We seek the thickness of a film with (010) faces at which HfTiN (Cmmm) attains a density of states near the Fermi level of 0.813 states/eV per atom, within 0.010 states/eV per atom, using PBEsol calculations in SIESTA 5.4.2. Calculations are, however, available only at 3.7, 7.5, 11.2 and 15 Å, so the answer must be drawn from these settings alone.

The calculation at 15 Å returns 0.741 states/eV per atom. At the extreme setting tried first, the value came out too low. This leaves only the settings on one side of it, and of these 11.2 Å is the next to be tried, yielding 0.815 states/eV per atom. With the target met to within the tolerance, nothing further is required.